We look for the strain along [100] under uniaxial stress that brings the volume per atom of BaNiSeO (Cmcm) to 20.592 Å³, with a tolerance of 0.008 Å³, using PBE calculations in VASP. Calculations are possible at -1, -0.5, 0, +0.5 and +1 %, but not at any setting in between.

At 0 %, the first calculation gives 20.518 Å³.

At this stage the value is too low. We know that stretching a crystal usually gives it more volume, so we move to +1 % and obtain 20.597 Å³.

That is within the tolerance, so the search finishes after two runs.

If we interpolate between the runs, exactly 20.592 Å³ corresponds to about +0.937 %.